A target mean nearest-neighbour distance among crystals of space group R32 that contain oxygen

The goal is a crystal with a mean nearest-neighbour distance of 1.9313 Å, within 0.0050 Å. The candidates are 9 crystals of space group R32 that contain oxygen. We compute them one after another with r2SCAN in the unnamed code. The mean atomic mass is already known for every candidate, as listed below.

```
candidate  mean atomic mass (u)
ZrFe2PbO6                  50.6
BaHfAl2O6                  46.6
SrZrAl2O6                  32.9
ZrAl2PbO6                  44.8
La2ZrPbO6                  67.2
BaZrAl2O6                  37.9
CaZrAl2O6                  28.1
BaTiAl2O6                  33.5
Sc2ZrPbO6                  48.4
```

The choice of candidates follows a trend in earlier results for crystals of space group R32 that contain oxygen. There, a higher mean atomic mass mostly comes with a larger mean nearest-neighbour distance.

1. We compute La2ZrPbO6 first and obtain 2.1812 Å.
2. Since the value is above the target, we try SrZrAl2O6, with a lower mean atomic mass of 32.9 u. This gives 1.9573 Å.
3. By a linear estimate, the target corresponds to a mean atomic mass of about 28.9 u. CaZrAl2O6, at 28.1 u, is the nearest remaining choice. It yields 1.9325 Å.

The target, 1.9313 Å, is thus met by this crystal. In total the search took three runs.